We look among 11 crystals that contain potassium for one with a Young's modulus of 32 GPa, within 7 GPa. The candidates are calculated one after the other with SevenNet-l3i5, using SevenNet 0.13.0. The table below lists the formation energy of each candidate, taken from earlier calculations.

| candidate | formation energy (eV/atom) |
|---|---|
| K8NbGaO8 (C2/m) | -1.50 |
| K3SbO3 (I-43m) | -1.55 |
| K3S2O (P3) | -1.03 |
| KLaSn2O6 (P4/mmm) | -2.12 |
| KNaCo4Se4 (C2/m) | -0.47 |
| KGdRu2O6 (P4/mmm) | -1.61 |
| K2NaLiTa4O12 (Amm2) | -2.65 |
| K2Na3F5 (R-3m) | -2.74 |
| KTlCl2 (P-3m1) | -1.52 |
| KSnF3 (cubic perovskite) | -2.47 |
| CsKHCl (P4mm) | -1.05 |

The choice is guided by earlier results for crystals that contain potassium, in which those with a higher formation energy mostly have a lower Young's modulus.

We start with KSnF3. Its Young's modulus is 40 GPa.

That is too high, so the next candidate is a crystal with a higher formation energy: KGdRu2O6, whose formation energy is -1.61 eV/atom. It gives 160 GPa.

With KGdRu2O6 the value moved in the wrong direction, which shows that formation energy does not decide everything. The search continues. Since the value exceeds the target, the next candidate should have a higher formation energy. This is KNaCo4Se4, at -0.47 eV/atom, which yields 36 GPa.

This crystal meets the requirement, and the search is complete.